**Screening of crystals of space group R-3 by band gap**

Among 16 crystals of space group R-3, a crystal with a band gap of 4.402 eV, to within 0.200 eV, was sought. Candidates were calculated one after another with PBE, using GPAW. Previously calculated values of the formation energy for the candidates were as follows.

```
candidate  formation energy (eV/atom)
Hf3SiO8                       -3.0312
ZnIn2GeO6                     -1.4537
AlIn3O6                       -1.8293
V3CrTe6                       -0.2977
Sr2YRuO6                      -2.4448
TiMnO3                        -2.3734
Mn3SeO6                       -1.1118
MgHfO3                        -3.1152
Ba2TaSbS6                     -1.2300
FeCo3O8                       -0.8336
Ba2TaAsS6                     -1.1744
Y2AlGaO6                      -2.9459
ZnHgC2O6                      -1.2015
ZrMoH2O6                      -1.7582
Na2NiO6                       -0.6521
Ba2TaBiS6                     -1.2578
```

Earlier results for crystals of space group R-3 showed that those with a higher formation energy mostly had a smaller band gap, and this guided the choice of candidates.

For FeCo3O8, the first candidate, the calculated band gap was 0.000 eV.

The value lay below the target, so the search moved to a lower formation energy. For MgHfO3, with -3.1152 eV/atom, the calculation gave 4.995 eV.

A straight line through the last two results put the target at a formation energy of about -2.8443 eV/atom. Of the candidates left, Y2AlGaO6 came nearest, at -2.9459 eV/atom, and it gave 4.535 eV.

The crystal was therefore the one sought, and the search concluded.